### Finding the pressure at which WS2 (P6_3/mmc) reaches a target basal-plane lattice thermal conductivity at 300 K

We search for the pressure at which the basal-plane lattice thermal conductivity at 300 K of WS2 (P6_3/mmc) equals 194.05 W/(m K) within 0.30 W/(m K), using PET-OMat-S+D3(BJ) in UPET. Runs can only be done at 0, 2, 4 and 6 GPa. Nothing in between is available.

Starting at 2 GPa, the calculation returns 191.59 W/(m K). The value is below the target. To find the direction, a second run is made at 4 GPa, giving 194.08 W/(m K). This lies within the tolerance, and the search ends. Interpolation puts the setting for exactly 194.05 W/(m K) at roughly 3.98 GPa.